Calculations with PBEsol in VASP, done for one candidate at a time, are used to find which of 11 films with (100) faces has an ionisation energy of 5.766 eV, within 0.090 eV.

Listed below is the band gap for each candidate, as found in earlier calculations.

```
candidate	crystal structure	film	band gap (eV)
V2CuO6(100)	P-1	6.9 Å	0.4
Al2AsP(100)	Pmn2_1	9.8 Å	1.6
GaCuO2(100)	Pna2_1	5.3 Å	0.5
Al2O3(100)	C2/m	5.7 Å	4.3
MgSiO3(100)	C2/m	6.2 Å	4.9
ZrHfO4(100)	Pmmn	7.2 Å	3.5
CsRbO2(100)	Imm2	6.3 Å	0.7
Al2Ga2SbP2Cl3(100)	–	10 Å, Sb at the surface	1.3
Al2GaAs3(100)	I-4m2	4.0 Å	1.7
Ga3In3As5P(100)	–	12 Å, P at the surface	0.9
Sb2PClO(100)	P4/nmm	3.9 Å	0.7
```

Guiding the choice is a trend seen in earlier results for films with (100) faces: a larger band gap mostly goes with a higher ionisation energy.

A first calculation, for Ga3In3As5P(100), yields an ionisation energy of 5.089 eV. This is too low, so a crystal with a larger band gap comes next: Al2GaAs3(100), whose band gap is 1.7 eV. It gives 5.521 eV. For ZrHfO4(100), chosen for its larger band gap of 3.5 eV after a result that was too low, the calculation gives 5.898 eV. In total, three runs were made. The results of those runs and the rule used to choose candidates suggest that the wanted crystal should have a band gap from 1.7 eV to 3.5 eV. No candidate left untried lies in that range. The closest result was 5.898 eV, for ZrHfO4(100).